At which strain along [0001] under uniaxial stress does the mean nearest-neighbour distance of CoPd (P3m1) come to 2.5855 Å, within 0.0030 Å? This is determined below with PET-OMat-S in UPET. The settings considered here are restricted to -2.4, -1.2, 0, +1.2 and +2.4 %.

An initial run is made at 0 % and results in 2.5540 Å. It is known that stretching a crystal usually moves its atoms apart. With the current value too low, the calculation was therefore repeated at +1.2 %, which yielded 2.5690 Å. A straight line through the last two runs reaches the target at about +2.5 %. The nearest available setting, +2.4 %, gives 2.5840 Å. The target is thus reached within the tolerance, and the search was completed after three runs.